Which share of Mg replaced by Zn brings the volume per atom of MgCN2 (R-3m) to 10.724 Å³, within 0.020 Å³, can be answered with PBEsol calculations in VASP, and that is what was done here. Only 0, 25, 50, 75 and 100 % are available as settings for the runs.

The search begins at 100 %, which gives 10.508 Å³. The first run used the setting at the very end of the range, and its result was too low, so the search continued with the settings on the only side left, beginning with 75 %. It gave 10.581 Å³. A linear estimate from the last two results points to roughly 26 %. Running at 25 %, the nearest setting to that, gives 10.737 Å³. The result is within the tolerance, which ends the search after three runs.